We are looking for a density of 17.7 g/cm³, within 0.3 g/cm³, among 12 crystals that contain palladium. The density is calculated for one crystal at a time, with PET-MAD-S 1.6 in UPET.

To guide the choice, we use the mean atomic mass, which is known for all candidates:

| candidate | structure | mean atomic mass (u) |
|---|---|---|
| BaPd5 | P6/mmm | 112 |
| Pd4Si3Ge | Pm | 73 |
| Au2PdPt | P2/m | 174 |
| Co2NiPdGe4 | Pm | 72 |
| InCuPdBi | P3m1 | 123 |
| ZrPdF6 | R-3 | 39 |
| Ag2AuPd | Pmm2 | 130 |
| AlPd2Ir2As | P4mm | 117 |
| K2PdCl4 | P4/mmm | 47 |
| ZnAl6Pd | Pmmm | 42 |
| CuAgPdGe | F-43m | 88 |
| NiAuPdSn | P3m1 | 120 |

Earlier results for crystals that contain palladium show that those with a higher mean atomic mass mostly have a higher density. We use this to guide the choice.

The first candidate is ZrPdF6. Its density comes out as 4.4 g/cm³. Being below the target, the result points to a higher mean atomic mass. For Ag2AuPd (mean atomic mass 130 u), the calculation gave 12.8 g/cm³. This is too low, so a crystal with a higher mean atomic mass is chosen next: Au2PdPt, with a mean atomic mass of 174 u. It gives 17.7 g/cm³. This crystal fits the target, and the search is done.